Which of 11 crystals of space group I-4m2 has a maximum zone-centre phonon frequency without LO shift of 702.4 cm⁻¹, within 20.0 cm⁻¹? The maximum zone-centre phonon frequency without LO shift is calculated for one candidate at a time with PBE in Quantum ESPRESSO 7.5.

We know the mean atomic mass of all candidates beforehand. It is given in the table.

```
candidate	mean atomic mass (u)
Sc2AlN3	26
ZrHfSi2O8	38
ZnCd2S3	64
Al2GaAs3	58
TiWO4	49
B3PN2	15
KGaF4	31
TaAlO4	45
KAlF4	24
KInF4	38
Si4SnC5	29
```

Among crystals of space group I-4m2, a higher mean atomic mass has in earlier results mostly gone together with a lower maximum zone-centre phonon frequency without LO shift. The search draws on this tendency.

1. Starting with KAlF4, we obtain 762.5 cm⁻¹.
2. This is too high, so a crystal with a higher mean atomic mass comes next. It is Si4SnC5, with a mean atomic mass of 29 u, and it gives 864.5 cm⁻¹.
3. Against the rule of thumb, Si4SnC5 lies further from the target than before. The mean atomic mass is therefore not the only influence. The search goes on. The next candidate, ZrHfSi2O8, has a higher mean atomic mass of 38 u, since the last result was too high. It gives 976.2 cm⁻¹.
4. For ZrHfSi2O8, the value moved the wrong way. So the mean atomic mass does not decide the matter alone. The search proceeds. The next candidate, TiWO4, has a higher mean atomic mass of 49 u, since the last result was too high. It gives 611.8 cm⁻¹.
5. By a linear estimate from the last two results, the target corresponds to a mean atomic mass near 46 u. The closest remaining candidate is TaAlO4 (45 u), which yields 711.4 cm⁻¹.

The tolerance is satisfied. The search ends with this crystal.